# Searching among crystals that contain nickel for a target volume per atom

This search goes through 15 crystals that contain nickel looking for a volume per atom of 13.99 Å³ (tolerance 0.20 Å³). Each candidate is calculated on its own, using PET-OMat-S in UPET. We already have the mean atomic mass for all candidates, listed here:

\begin{tabular}{lrr}
\hline
candidate & structure & mean atomic mass (u) \\
\hline
V12FeCoNi2 & Fm-3 & 53 \\
Al3Ni2Au3 & P4mm & 99 \\
ZnNi2Si & Heusler & 53 \\
MnCoNiGe & F-43m & 61 \\
TiNiW2Ge8 & Pm & 88 \\
CoNi3Si3Ge & Pm & 49 \\
Al3NiPtMo & Amm2 & 72 \\
NiPt3W & Cm & 166 \\
Ti2TaNi2PdGe3 & Amm2 & 80 \\
AlNi & P-3m1 & 43 \\
CoNiAu2Sn4 & P2/m & 123 \\
Fe2CoNi & P2/m & 57 \\
Al3Ni & Pnma & 35 \\
Al2In7Ni6 & R3 & 81 \\
Co4NiPt3B4 & Amm2 & 77 \\
\hline
\end{tabular}

Among crystals that contain nickel, a higher mean atomic mass mostly goes with a larger volume per atom in earlier results. We use that to guide the choice. MnCoNiGe goes first and gives 12.00 Å³. Below target. Next is TiNiW2Ge8, with a higher mean atomic mass (88 u). Result: 16.31 Å³. From a straight line through the last two results, we'd want a mean atomic mass near 73 u. Al3NiPtMo comes nearest (72 u) and gives 14.04 Å³. This is the crystal we were looking for, found after three runs.